The aim is to find the biaxial strain in the (10-10) plane at which the volume per atom of SiC (R3m) reaches 10.695 Å³, to within 0.020 Å³. The volume per atom is calculated with MEAM in LAMMPS. Calculations are available only at the following settings: 0, +0.8, +1.6 and +2.4 %.

The first run, at 0 %, gives 10.354 Å³. Because stretching a crystal usually gives it more volume, a value that is too low points the search towards +0.8 %, where the result is 10.468 Å³. A straight line through the last two runs reaches the target at about +2.39 %. The nearest available setting is +2.4 %, which gives 10.699 Å³. This value is acceptable, being within the tolerance, and the search concludes with three runs in all.